## Screening crystals that contain oxygen by volume per atom

The volume per atom should be 12.55 Å³, within 0.30 Å³. Candidates: 11 crystals that contain oxygen, calculated in turn with PBEsol in Quantum ESPRESSO 7.5. Candidates with their known mean atomic mass:

```json
[
  {"candidate": "Ta2Sn2O7", "structure": "Fd-3m", "mean atomic mass (u)": 64.7},
  {"candidate": "Mg3ZnO4", "structure": "P-43m", "mean atomic mass (u)": 25.3},
  {"candidate": "InPO4", "structure": "P3_121", "mean atomic mass (u)": 35.0},
  {"candidate": "CuPdO2", "structure": "R-3m", "mean atomic mass (u)": 50.5},
  {"candidate": "La2O3", "structure": "R-3c", "mean atomic mass (u)": 65.2},
  {"candidate": "KNa3Br2O", "structure": "Immm", "mean atomic mass (u)": 40.6},
  {"candidate": "FeCO3", "structure": "R-3c", "mean atomic mass (u)": 23.2},
  {"candidate": "Sr2ZrHfO6", "structure": "Amm2", "mean atomic mass (u)": 54.1},
  {"candidate": "SrCaHf2O6", "structure": "Amm2", "mean atomic mass (u)": 58.1},
  {"candidate": "ZrHfSiPbO8", "structure": "I-4m2", "mean atomic mass (u)": 52.7},
  {"candidate": "BaTi3O6", "structure": "R32", "mean atomic mass (u)": 37.7}
]
```

For crystals that contain oxygen, earlier results link mean atomic mass and volume per atom: where the mean atomic mass is higher, the volume per atom is mostly larger as well. This sets the order of the search.

First candidate: CuPdO2, volume per atom 10.94 Å³.

Below target. Next is SrCaHf2O6, with a higher mean atomic mass of 58.1 u: 12.68 Å³.

This crystal is the one that was looked for, and the search ends.